## Screen of crystals of space group Pm by maximum zone-centre phonon frequency without LO shift

Among 11 crystals of space group Pm, one with a maximum zone-centre phonon frequency without LO shift within 30.0 cm⁻¹ of 293.4 cm⁻¹ is sought. Calculations with PBEsol in the unnamed plane-wave code are run for one candidate at a time. For each candidate, the table gives the mean atomic mass, which is known beforehand.

| candidate | mean atomic mass (u) |
|---|---|
| In2AsP | 83.9 |
| Al2Ga4Sb3P3 | 65.9 |
| HfTi2WSi4 | 71.3 |
| TiVSiGe | 49.9 |
| TaNbV2O10 | 38.3 |
| ZrTi3O8 | 30.2 |
| Al2AsP | 40.0 |
| Ti2NiPdSi4 | 46.6 |
| Ga2AsP | 61.3 |
| CoNi3Si2Ge2 | 54.6 |
| Mg4Te3Se | 69.9 |

Among crystals of space group Pm, a higher mean atomic mass has mostly gone with a lower maximum zone-centre phonon frequency without LO shift in earlier results, and the search uses this as a guide.

1. For TiVSiGe, the first candidate, the result is 381.8 cm⁻¹.
2. Since the value is above the target, a candidate with a higher mean atomic mass is chosen: CoNi3Si2Ge2, at 54.6 u. Its result is 409.4 cm⁻¹.
3. Contrary to the rule of thumb, CoNi3Si2Ge2 took the value further from the target. Clearly mean atomic mass does not decide everything, and the search continues. Since the value is above the target, a candidate with a higher mean atomic mass is chosen: Ga2AsP, at 61.3 u. Its result is 360.6 cm⁻¹.
4. By a linear estimate from the last two results, the target corresponds to a mean atomic mass of about 70.5 u. Among those left, Mg4Te3Se is nearest with 69.9 u. It gives 282.2 cm⁻¹.

Mg4Te3Se meets the target with 282.2 cm⁻¹, close enough to 293.4 cm⁻¹, after four runs.